Choosing among films that contain copper to match a set net spin moment per atom

We want to find, among 10 films that contain copper, one with a net spin moment per atom of 0.90 μB, give or take 0.02 μB. Candidates are calculated one after another with r2SCAN in VASP. The geometries used here come from an earlier relaxation with PBE. The table below lists the density of states near the Fermi level for each candidate, taken from earlier calculations.

```
candidate          crystal structure                    film  DOS within 0.2 eV of the Fermi level (states/eV per atom)
Na2CuO2(010)                    Immm                   4.5 Å                                                        0.2
CoNiCu(110)                     I4mm                   3.5 Å                                                        0.8
NiCuRu(110)                     I4mm                   7.3 Å                                                        1.0
Al3Co5Cu5Sn2(100)                  –  7 Å, Sn at the surface                                                        0.6
CoCu(11-20)                     R-3m                   7.5 Å                                                        0.6
Co2Cu4Ag(100)                   C2/m                   5.3 Å                                                        0.6
Co3Cu2(001)                     Immm                  19.0 Å                                                        0.8
AlCoCu(110)             half-Heusler                   5.9 Å                                                        0.5
Al2CoCuRu2(100)                 Cmmm                   6.2 Å                                                        0.8
CoNiCuSn(010)                 P2_1/m                   4.3 Å                                                        0.7
```

Among films that contain copper, a higher density of states near the Fermi level has mostly gone with a larger net spin moment per atom in earlier results. We use this to choose the next candidate.

1. For Na2CuO2(010), the first candidate, the calculated net spin moment per atom is 0.20 μB.
2. The result is too low. Choosing a higher density of states near the Fermi level, we take CoNiCu(110), whose density of states near the Fermi level is 0.8 states/eV per atom, and get 0.91 μB.

That matches the target of 0.90 μB, and the search stops after two runs.